## Selecting among crystals of space group Amm2 that contain boron by shear modulus

Which of 10 crystals of space group Amm2 that contain boron has a shear modulus of 99 GPa, within 5 GPa? The candidates were calculated one at a time with PET-OMat-S in UPET 0.3.1 to answer this. Previous calculations supply the formation energy for all candidates, listed in the table that follows.

| candidate | formation energy (eV/atom) |
|---|---|
| Ti6BC3 | -0.5410 |
| CoNi2B3 | -0.2674 |
| VCr3B3C | -0.4402 |
| Ti3Ga2Cu3B | -0.1625 |
| FePdB2 | -0.0819 |
| Cr2WB3 | -0.4517 |
| NbMnB2 | -0.5438 |
| Co4Ni3PtB4 | -0.2110 |
| Fe3CoNi4B4 | -0.2606 |
| Al3BSbAs2P | -0.2383 |

Since earlier results for crystals of space group Amm2 that contain boron mostly pair a higher formation energy with a lower shear modulus, candidates were chosen with this in mind. The search begins with Al3BSbAs2P, which gives a shear modulus of 47 GPa. The value is too low, which points to a crystal with a lower formation energy, and VCr3B3C, whose formation energy is -0.4402 eV/atom, yields 202 GPa. A straight line through the last two results puts the target at a formation energy of about -0.3060 eV/atom. Of the candidates left, CoNi2B3 comes nearest, at -0.2674 eV/atom, and it gives 115 GPa. To bring the value down, the search moves to a higher formation energy and takes Fe3CoNi4B4 (-0.2606 eV/atom), which gives 111 GPa. Taken together, the results so far and the rule guiding the search place the sought crystal at a formation energy between -0.2606 eV/atom and -0.2383 eV/atom. None of the untried candidates falls in that interval, so the search ends here without a match. The nearest result was that of Fe3CoNi4B4, at 111 GPa.